### A wanted density for Sr2HfTiO6 (Fm-3m) by adjusting the biaxial strain in the (001) plane

The question is which biaxial strain in the (001) plane gives Sr2HfTiO6 (Fm-3m) a density of 6.605 g/cm³, with a tolerance of 0.020 g/cm³. PET-OMAD-S calculations in UPET settle it. Only the settings -2, -1, 0, +1 and +2 % are available for calculation, and no values in between can be run.

A first run at 0 % yields 6.499 g/cm³. It is known that stretching a crystal usually lowers its density. Because the current value is too low, the next run used -2 % and obtained 6.691 g/cm³. A linear estimate puts the target at roughly -1.1 %, so the next run is at -1 %, the closest setting. It gives 6.595 g/cm³. That result is within the tolerance, and the search stops after three runs.